# Dependence of the density of Cs2Pb2Br3Cl3 (P-4m2) on biaxial strain in the (001) plane

For Cs2Pb2Br3Cl3 (P-4m2), the biaxial strain in the (001) plane is sought at which the density equals 4.418 g/cm³ within 0.010 g/cm³. All runs use PET-MAD-S 1.6 in UPET. Calculations are available only at the following settings: -1, 0, +1 and +2 %.

A first calculation at 0 % returns 4.340 g/cm³. It is known that stretching a crystal usually lowers its density. With the current value too low, the next run uses -1 % and yields 4.411 g/cm³. Here the result is close enough to 4.418 g/cm³ to fall within the tolerance, which ends the search.